Tuning the lattice parameter c of AlInAs2 (Cm) through the share of As replaced by P

Which share of As replaced by P brings the lattice parameter c of AlInAs2 (Cm) to 6.6134 Å, within 0.0100 Å? PET-OMAD-S calculations in UPET 0.3.1 give the answer. The only available settings are 0, 16.7, 50, 83.3 and 100 %.

The first run, at 100 %, gives 6.5642 Å. The opening run took the outermost setting and fell short of the target. This leaves a single direction open. Moving to 50 % gives 6.6820 Å. Drawing a straight line through the last two results puts the target near 79 %. The closest available setting is 83.3 %, which gives 6.6107 Å. The target, 6.6134 Å, is reached within tolerance, so the search ends here after three runs.